The study seeks the pressure at which HfTi3O8 (C222) has a lattice parameter c of 5.3874 Å, within 0.0030 Å. We run PET-MAD-S 1.6 in UPET 0.3.1 to find it. Runs are available at 0, 4, 8, 12 and 16 GPa and at no other setting.

Our first run uses 0 GPa and returns 5.4306 Å. With the value too high, the study turns to the side that the physics favours, because pressure usually shortens the lattice parameters. It runs 8 GPa and obtains 5.3971 Å. The last two runs define a straight line that hits the target at about 10.3 GPa. We calculate at the nearest available setting, 12 GPa, which gives 5.3857 Å. The value is close enough to the target, so the search concludes after three runs.